# Sn4Se3S5 (Cm): choosing the share of Se replaced by Te to reach a target formation energy

The target is a formation energy of -0.395 eV/atom for Sn4Se3S5 (Cm), with a tolerance of 0.006 eV/atom. We vary the share of Se replaced by Te and calculate each setting with PBEsol in VASP. Only the settings 0, 33.3, 66.7 and 100 % can be computed, and the search is restricted to these values.

The first run, at 33.3 %, gives -0.349 eV/atom. The value is above the target. With only one point we cannot tell the direction, so we try 0 % next and get -0.394 eV/atom. With this result inside the tolerance, the search is complete. It took two runs in total.